**Pressure needed for a chosen band gap in Al8Sb4AsP3 (R3m)**

For Al8Sb4AsP3 (R3m), we look for the pressure that brings the band gap to 1.589 eV, to within 0.010 eV, using PBE0@PBE calculations in GPAW. Before these calculations, the crystal structures were relaxed with PBEsol. The available settings are limited to 0, 1.5, 3 and 4.5 GPa.

We start at 0 GPa, which gives 1.718 eV. Run one used an extreme setting, and its value was too high. That leaves settings on one side only, and 3 GPa comes next, giving 1.593 eV. That is within tolerance of the target, so the search stops here after two runs.